We look among 12 crystals of space group R3m for one with a maximum zone-centre phonon frequency without LO shift of 665.29 cm⁻¹, within 20.00 cm⁻¹. The candidates are calculated one after the other with LDA, using VASP. For each candidate, the bulk modulus is already known from previous calculations. These values are collected below.

| candidate | bulk modulus (GPa) |
|---|---|
| AlBAs2 | 94.35 |
| Al5SbAs3P | 72.41 |
| GeTe | 48.09 |
| GeSe | 55.23 |
| YSc2AlN4 | 220.28 |
| CdHgSeS | 61.96 |
| Zn5TeSe4 | 67.34 |
| B2PN | 231.35 |
| MgCdSeS | 59.28 |
| AlCuSeS | 78.32 |
| Sn4SeS7 | 43.71 |
| Al5AsP4 | 86.58 |

Since earlier results for crystals of space group R3m show the maximum zone-centre phonon frequency without LO shift mostly to be higher when the bulk modulus is higher, the candidates are chosen with this in mind.

We start with MgCdSeS. Its maximum zone-centre phonon frequency without LO shift is 347.80 cm⁻¹. Since the value falls short of the target, the next candidate should have a higher bulk modulus. This is AlBAs2, at 94.35 GPa, which yields 639.44 cm⁻¹. The result is below the target. We therefore move to a higher bulk modulus and take YSc2AlN4 (220.28 GPa), which gives 675.64 cm⁻¹. This crystal is therefore the one we were looking for, and no further candidates need checking.